At what strain along [110] under uniaxial stress does the volume per atom of Ti4CN3 (Pm-3m) reach 9.723 Å³, within 0.005 Å³? Calculations with PET-OMat-S in UPET answer this. Runs are possible only at -1, -0.5, 0, +0.5 and +1 %.

The first run, at 0 %, gives 9.748 Å³. The value so far is too high. Since stretching a crystal usually gives it more volume, the next setting is -1 %. It gives 9.697 Å³.

A straight line through the last two runs reaches the target near -0.49 %. The nearest available setting is -0.5 %, which gives 9.723 Å³. That is within the tolerance, so no further run is needed. Total: three runs.